Using UPET with PET-OMat-S, a series of runs is made to locate the strain along [100] under uniaxial stress at which the volume per atom of CaCo2O4 (Pnma) matches 9.648 Å³ to within 0.006 Å³. Calculations can be run only at the following settings: -1, -0.5, 0, +0.5 and +1 %.

Run one is made at 0 % and gives 9.601 Å³.

The value so far is too low. Since stretching a crystal usually gives it more volume, the next setting lies on the side this indicates, and +0.5 % gives 9.632 Å³.

Continuing in the same direction, since the last step did not go far enough, a run at +1 % gives 9.660 Å³.

Linear interpolation between the results for +0.5 % and +1 % reaches the target of 9.648 Å³ at about +0.79 %, which is not an available setting. Neither neighbour lies within tolerance, and the nearer result is that of +1 %, at 9.660 Å³.